# CaSiO3 (cubic perovskite): choice of biaxial strain in the (001) plane for a target minimum direct gap

This entry looks for the biaxial strain in the (001) plane at which CaSiO3 (cubic perovskite) has a minimum direct gap of 5.67 eV, within 0.02 eV. The runs use TPSS in Quantum ESPRESSO 7.5. Before these calculations, each structure had been relaxed with HSE06. Only -2.25, -1.5, -0.75 and 0 % can be used as settings.

The first calculation is done at -2.25 %. It gives 5.92 eV. The search began at the end of the range. That first value was too high. So the remaining settings all lie on one side. Next comes -1.5 %, which gives 5.80 eV. The next setting comes from a straight line through the last two runs, which gives about -0.69 %. The nearest available choice is -0.75 %. The run there gives 5.68 eV. This is within the tolerance of the target. The search ends.